Locating a crystal with a chosen net spin moment per atom among films that contain tin

We searched 14 films that contain tin for a net spin moment per atom of 0.689 μB (within 0.070 μB). The net spin moment per atom of each candidate was computed in turn with r2SCAN in the unnamed plane-wave code. The crystal structures had been relaxed with PBEsol before these calculations.

For reference, the table below lists the density of states near the Fermi level of each candidate, taken from earlier calculations.

| candidate | crystal structure | film | DOS within 0.2 eV of the Fermi level (states/eV per atom) |
|---|---|---|---|
| MnAlCoSn(110) | – | 8 Å, Sn at the surface | 0.49 |
| ScVSn2(100) | Pmn2_1 | 4.2 Å | 0.71 |
| Ti3Mn3Sn2(0001) | – | 8 Å, Ti at the surface | 0.80 |
| Fe6SiSn(0001) | – | 8 Å, Si at the surface | 0.86 |
| GaFe6Sn(0001) | – | 8 Å, Ga at the surface | 0.77 |
| Mn3Fe3Sn2(0001) | – | 8 Å, Fe at the surface | 0.99 |
| Co3Ru3Si3Ge2Sn(100) | – | 14 Å, Sn at the surface | 0.42 |
| Mn3Ni3Sn2(0001) | – | 8 Å, Ni at the surface | 0.54 |
| FeSn(10-10) | P6/mmm | 12.0 Å | 0.62 |
| Fe3Sn(0001) | P6_3/mmc | 8.5 Å | 0.81 |
| Fe6GeSn(0001) | – | 8 Å, Ge at the surface | 0.86 |
| Mn3Sn(0001) | P6_3/mmc | 8.5 Å | 0.91 |
| MnNi2Sn(110) | Heusler | 8.4 Å | 0.57 |
| Ti3Sn(110) | Fm-3m | 4.6 Å | 0.85 |

We are guided by earlier results for films that contain tin, in which a higher density of states near the Fermi level mostly came with a larger net spin moment per atom.

The first candidate is Ti3Mn3Sn2(0001), with a net spin moment per atom of 0.795 μB.

Since the value is too high, the next candidate should have a lower density of states near the Fermi level. We chose GaFe6Sn(0001), with 0.77 states/eV per atom, and found 1.972 μB.

The result for GaFe6Sn(0001) moved away from the target, against the rule of thumb, so the density of states near the Fermi level is not all that matters here. We continue the search. Being above the target, this calls for a candidate with a lower density of states near the Fermi level. Co3Ru3Si3Ge2Sn(100), at 0.42 states/eV per atom, gives 0.167 μB.

A linear estimate from the two latest results points to a density of states near the Fermi level around 0.52 states/eV per atom, and Mn3Ni3Sn2(0001) (0.54 states/eV per atom) is the nearest candidate still left. It gives 1.411 μB.

From a linear estimate based on the last two results, the target corresponds to a density of states near the Fermi level near 0.47 states/eV per atom. The closest remaining candidate is MnAlCoSn(110) (0.49 states/eV per atom), which yields 0.728 μB.

This is within the tolerance of the target value, so this crystal is the one we were looking for, found after five runs.